# In search of the right pressure: the lattice parameter b of LiFeS2O8 (C2/m)

At which pressure does the lattice parameter b of LiFeS2O8 (C2/m) reach 5.1852 Å, within 0.0020 Å? Calculations with PBEsol in VASP are used to answer this question. Calculations are available only at the following settings: 0, 2, 4 and 6 GPa.

At 0 GPa, the starting point, the calculation returns 5.2004 Å. It is well established that pressure usually shortens the lattice parameters. As the current result was too high, the setting 2 GPa was the sensible next choice, and it returned 5.1859 Å. This meets the target within the tolerance, and two runs were needed in all.